Calculations with PW91 in GPAW were made one candidate at a time to find which of 9 crystals of space group P-4m2 had a volume per atom of 32.472 Å³, with a tolerance of 0.400 Å³. Already known for all candidates was the mean atomic mass, as shown in the following table.

\begin{tabular}{lr}
\hline
candidate & mean atomic mass (u) \\
\hline
V2Co2SiSn & 61 \\
GaInSb2 & 107 \\
GaInAs2 & 84 \\
ZnCdTe2 & 108 \\
In2AsP & 84 \\
Hg2SeS & 128 \\
AlInAs2 & 73 \\
Mg2SnP2 & 46 \\
GaInP2 & 62 \\
\hline
\end{tabular}

Among crystals of space group P-4m2, a higher mean atomic mass had mostly gone with a larger volume per atom in earlier results. The choice of candidates followed this trend.

For V2Co2SiSn, the first candidate, the volume per atom was 14.791 Å³. This was too low, so a crystal with a higher mean atomic mass was taken next: ZnCdTe2, whose mean atomic mass was 108 u. It gave 32.370 Å³. This crystal matched the target, and the search was complete after two runs.